The aim is to find the strain along [010] under uniaxial stress at which the maximum zone-centre phonon frequency without LO shift of KTlO (C2/m) reaches 365 cm⁻¹, within 1 cm⁻¹. Calculations with PBEsol in VASP 6.6.1 are used to answer this. Runs can be performed at -3.6, -2.4, -1.2 and 0 %, and at no settings in between.

The first run, at 0 %, gives 355 cm⁻¹. The opening run sat at one end of the available settings, and the value it produced was too low. The remaining candidates all lie on one side, so -2.4 % comes next. Its result is 361 cm⁻¹.

A straight line through the last two runs reaches the target at about -4.0 %. The nearest available setting is -3.6 %, which gives 365 cm⁻¹. That value is close enough to the target of 365 cm⁻¹, and no further runs are needed.